**Search among films with (11-20) faces for a crystal with a given ionisation energy**

Among 12 films with (11-20) faces, we look for one with an ionisation energy of 5.3 eV within 0.1 eV, calculating candidates one at a time with PBE in Quantum ESPRESSO. From earlier calculations, the candidates have the following band gaps.

| candidate | crystal structure | film | band gap (eV) |
|---|---|---|---|
| AlInS3(11-20) | R3c | 9.5 Å | 1.36 |
| Sr2SO(11-20) | R-3m | 5.9 Å | 1.47 |
| LiTaO3(11-20) | R-3 | 7.9 Å | 4.12 |
| ScAlInN3(11-20) | P3m1 | 9.4 Å | 0.37 |
| YInP2(11-20) | R-3m | 8.0 Å | 0.35 |
| SiPb(11-20) | wurtzite | 4.4 Å | 0.46 |
| B3SbP2(11-20) | P3m1 | 8.5 Å | 0.17 |
| ZnO(11-20) | wurtzite | 9.9 Å | 1.26 |
| AlAuO2(11-20) | P6_3/mmc | 5.9 Å | 1.13 |
| GaIn2As2P(11-20) | P3m1 | 6.3 Å | 0.60 |
| In2SbAs(11-20) | R3m | 9.1 Å | 0.67 |
| ScTlS2(11-20) | P6_3/mmc | 3.8 Å | 2.61 |

Previous results for films with (11-20) faces link a larger band gap mostly to a higher ionisation energy, and the choice is based on this. We start with B3SbP2(11-20), whose ionisation energy comes out as 4.9 eV. Being too low, the result calls for a larger band gap. In2SbAs(11-20), with 0.67 eV, gives 4.7 eV. Contrary to the rule of thumb, the result moved away from the target with In2SbAs(11-20). Factors other than the band gap play a role, and we go on. A larger band gap should raise the result, so AlInS3(11-20) (1.36 eV) is calculated next, giving 6.2 eV. The straight line through the last two results reaches the target near a band gap of 0.95 eV. The nearest candidate left is AlAuO2(11-20) (1.13 eV), with 5.3 eV. This is the crystal sought, and the search ends.